The task is to find, among 15 crystals that contain indium, a crystal with a volume per atom of 20.92 Å³, within 0.80 Å³. We calculate the volume per atom for one candidate after another, with PET-OMat-S in UPET.

The table below lists the mean atomic mass of each candidate, which is already known.

| candidate | structure | mean atomic mass (u) |
|---|---|---|
| In4As3P | Cm | 89.4 |
| Ga2InP3 | I-4m2 | 57.9 |
| InAgSeS | R-3m | 83.4 |
| InGaZnO4 | R3m | 44.8 |
| Y2GaInO6 | P-6m2 | 45.8 |
| InBP2 | P-3m1 | 46.9 |
| GaIn2As2N | Cm | 77.2 |
| AlGa3InSb5 | Pm | 96.0 |
| InAuSn3 | Cc | 133.6 |
| In2CuAu | P-3m1 | 122.5 |
| GaIn2As3 | P3m1 | 87.4 |
| In3Au2Pd | R3m | 140.8 |
| Mg6InCd | P-6m2 | 46.6 |
| Al5Ga2InN8 | P-42m | 31.3 |
| GaIn7Sb7As | Cm | 112.5 |

To choose among the candidates, we use a trend seen in earlier results for crystals that contain indium: those with a higher mean atomic mass mostly show a larger volume per atom.

We start the search with Al5Ga2InN8 and obtain 11.51 Å³. We are below the target, and a crystal with a higher mean atomic mass comes next: InAgSeS, at 83.4 u. Its result is 21.65 Å³. With this, the target of 20.92 Å³ is met, and the search among the crystals ends.